For a set of 9 crystals that contain magnesium, the task is to find one with a minimum direct gap of 0.7 eV, within 0.1 eV. Candidates are calculated one by one with r2SCANh in VASP. All structures used here had first been relaxed with HSE06. The candidates and their known mean atomic masses are listed in the table.

| candidate | structure | mean atomic mass (u) |
|---|---|---|
| MgSnAsP | I2_12_12_1 | 62.23 |
| MgBe2As2 | P-3m1 | 38.43 |
| MgZn2CdS4 | I-42m | 49.46 |
| MgSnBiP | I2_12_12_1 | 95.74 |
| MgSnSbP | I2_12_12_1 | 73.94 |
| MgBe2N2 | P-3m1 | 14.07 |
| MgPbP2 | I-42d | 73.36 |
| MgBe2P2 | P-3m1 | 20.86 |
| Mg2C3 | Pnnm | 16.93 |

Earlier results for crystals that contain magnesium show that those with a higher mean atomic mass mostly have a smaller minimum direct gap. This was used to guide the choice of the next candidate.

For the first candidate, Mg2C3, the result is 3.6 eV. Too high, so a crystal with a higher mean atomic mass is tried: MgSnAsP, at 62.23 u, which gives 1.8 eV. A linear estimate from the last two results points to a mean atomic mass of about 89.91 u. The closest remaining candidate is MgSnBiP, with 95.74 u, which gives 0.7 eV. The result matches the target of 0.7 eV within the tolerance, so this crystal is the one sought.